### Target density of TiTaSiGe (Pmmm): search over biaxial strain in the (010) plane

Sought: the biaxial strain in the (010) plane at which TiTaSiGe (Pmmm) has a density of 8.66 g/cm³, within 0.02 g/cm³. Calculated with MACE-MPA-0 in MACE. No settings other than -3, -2, -1 and 0 % are available for runs.

The first run, at 0 %, gives 8.58 g/cm³. So far the result is too low, and because stretching a crystal usually lowers its density, the search moves to -1 %: 8.67 g/cm³. This meets the target within the tolerance. The search ends after two runs.